The aim is to find the biaxial strain in the (001) plane at which ZnO (rock salt) has a strain normal to the plane of -0.625 %, within 0.100 %. The runs use PBEsol in Quantum ESPRESSO 7.5. The possible settings are -1, -0.5, +0.5 and +1 %. Values between them were not calculated.

The first run, at -1 %, gives 1.231 %.

So far the value was too high. The search moved to +0.5 % because a crystal that is stretched in a plane usually gets thinner across it. This run gave -0.585 %.

The value is within the tolerance of the target, so the search stopped.